At which biaxial strain in the (0001) plane does the density of Si3Ge (R3m) reach 3.130 g/cm³, within 0.010 g/cm³? This section answers the question with PBE calculations in the unnamed plane-wave code. Keep in mind that the settings are fixed in advance. Only -2, -1, 0, +1 and +2 % can be used.

A first calculation at 0 % yields 3.076 g/cm³. To correct a value that is too low, we use the fact that stretching a crystal usually lowers its density. This leads to −2 %, and the run gives 3.177 g/cm³.

The last two runs define a straight line, which crosses the target at about −1.1 %. At −1 %, the nearest available setting, the result is 3.126 g/cm³. This meets the tolerance, and the search finishes.